At which biaxial strain in the (0001) plane does the in-plane stress of Zn3AlInO6 (R3m) reach 1.79 GPa, within 0.30 GPa? Runs with PBEsol in VASP answer this. Only the settings -1, -0.5, +0.5 and +1 % are available for calculation, and no values in between can be run.

First, −1 %: the run gives −2.89 GPa. It is known that more stretching needs more tensile stress. Because the current value is too low, the next run used +0.5 % and obtained 1.20 GPa. The result moved the right way, though not far enough. At +1 %, the next run gives 2.46 GPa. No available setting meets the tolerance. The target of 1.79 GPa falls between the results of the adjacent settings +0.5 % and +1 %, with +0.5 % the closer at 1.20 GPa. By linear interpolation the target would be reached at about +0.73 %.